Among 12 crystals that contain gadolinium, one with a transverse speed of sound of 1.963 km/s ± 0.030 km/s is sought. Each candidate is calculated in turn, using PET-OMat-S in UPET 0.3.1. The table below lists the volume per atom of every candidate, taken from earlier calculations.

```
candidate   structure  volume per atom (Å³)
GdMgCo4         F-43m                14.454
GdMgIr4         F-43m                17.531
GdAlCu       P6_3/mmc                20.318
GdPt5          P6/mmm                18.469
GdMgFe4         F-43m                15.029
Li2GdIn       Heusler                20.697
ThGd2Fe9          R3m                15.410
GdCo3Ni2       P6/mmm                13.803
GdCoNi4          Cmmm                13.707
GdFe2Ge2       I4/mmm                16.492
GdYPt2Pb2         R3m                25.924
LaGdPt2Bi2      P-4m2                27.128
```

Earlier results for crystals that contain gadolinium show that those with a larger volume per atom mostly have a lower transverse speed of sound. This guides the choice of candidates. Starting with GdMgIr4, the calculation gives 1.739 km/s. The value is too low. ThGd2Fe9, with a smaller volume per atom of 15.410 Å³, comes next and gives 1.945 km/s. This crystal satisfies the search for 1.963 km/s. Total: two runs.